Using PBE+D3(BJ) in the unnamed plane-wave code, we searched for the share of Zn replaced by Mg at which the lattice parameter c of ZnSiN2 (R3m) equalled 15.848 Å within 0.020 Å. Runs could be carried out only at 0, 33.3, 66.7 and 100 %, so the search was restricted to these settings.

At 66.7 %, the first calculation gave 15.799 Å. Too low, but one run alone did not reveal which way to move. A run at 33.3 % followed and gave 15.698 Å. The last step went the wrong way, so the next run was made on the other side, at 100 %. It gave 15.851 Å. The result was close enough to 15.848 Å, within the tolerance, and the search stopped here. Interpolated between the runs, the value of 15.848 Å itself corresponded to about 98.1 %.

All runs from this exercise are collected in the following table in the order in which they were made.

\begin{tabular}{lr}
\hline
share replaced (\%) & c (Å) \\
\hline
66.7 & 15.799 \\
33.3 & 15.698 \\
100 & 15.851 \\
\hline
\end{tabular}